**Target substitution energy among gold-doped crystals**

Which of 13 gold-doped crystals has a substitution energy of -1.0 eV within 0.1 eV is determined by r2SCAN calculations in VASP, one candidate at a time.

From earlier calculations, the candidates have the following distances to the site's neighbours.

```
candidate	crystal structure	defect	mean distance to neighbours (Å)
Al3NiCu	P-3m1	Au-doped, cell of 30 atoms	2.6646
YRh2Si2	I4/mmm	Au-doped, cell of 25 atoms	2.5070
ZrAg	P4/nmm	Au-doped, cell of 32 atoms	3.1286
Li2InNi	F-43m	Au-doped, cell of 32 atoms	2.6477
PdSe2	Pa-3	Au-doped, cell of 24 atoms	2.7302
MgO	rock salt	Au-doped, cell of 32 atoms	2.2638
In2Ag	I4/mcm	Au-doped, cell of 24 atoms	2.9326
AlPtMo6	Pm-3	Au-doped, cell of 32 atoms	2.8089
Cu2HgSnS4	I-42m	Au-doped, cell of 32 atoms	2.4877
ScPtSb	half-Heusler	Au-doped, cell of 24 atoms	2.8102
Cd6Se5S	R3	Au-doped, cell of 24 atoms	2.5816
NaZnSb	P4/nmm	Au-doped, cell of 24 atoms	2.8371
V3Pd	Pm-3n	Au-doped, cell of 32 atoms	2.7014
```

For gold-doped crystals, earlier results show that a larger distance to the site's neighbours mostly goes with a lower substitution energy, and the choice of candidates follows this.

The first candidate is Au-doped YRh2Si2, with a substitution energy of 1.9 eV. To lower the result, Au-doped PdSe2 is chosen for its larger distance to the site's neighbours of 2.7302 Å. It gives 1.0 eV. This is too high, so a crystal with a larger distance to the site's neighbours is next: Au-doped In2Ag, at 2.9326 Å. It gives -0.5 eV. The value is above the target. A candidate with a larger distance to the site's neighbours, Au-doped ZrAg at 3.1286 Å, gives -1.0 eV. This is within tolerance of the target, -1.0 eV, so this crystal is the one sought. The search took four runs.